Among 9 crystals that contain boron, we want one whose effective electron mass comes to 0.76 mₑ, within 0.02 mₑ. The calculations use LDA in GPAW, one candidate at a time. A different method, rev-vdW-DF2, was used earlier to relax the crystal structures. From earlier calculations we already know the minimum direct gap of each candidate. Here they are:

```
candidate  structure  minimum direct gap (eV)
BN             P-6m2                      4.2
BN              Fmm2                      4.4
BAs             P3m1                      0.7
B2PN            Pmm2                      1.5
AlGaB2N4       P-6m2                      2.0
AlB4N5            Cm                      2.6
B5SbN6            Cm                      3.2
Al2B2PN3        Pmm2                      1.5
Al2B2AsN3       Pmm2                      1.3
```

Earlier results for crystals that contain boron show that those with a larger minimum direct gap mostly have a larger effective electron mass. We use this to guide our choice.

We start with Al2B2AsN3. Its effective electron mass comes out as 0.32 mₑ. That is too low, so next we try a crystal with a larger minimum direct gap: B5SbN6, whose minimum direct gap is 3.2 eV. It gives 1.06 mₑ. A linear estimate based on the last two results points to a minimum direct gap of about 2.4 eV. We pick AlB4N5, whose minimum direct gap of 2.6 eV is nearest among the remaining crystals, and get 0.86 mₑ. If we draw a straight line through the last two results, the target falls at a minimum direct gap of about 2.3 eV. The closest remaining candidate is AlGaB2N4 (2.0 eV), which gives 0.75 mₑ. This is the one we were after, with the target of 0.76 mₑ met, and the search ends after four runs.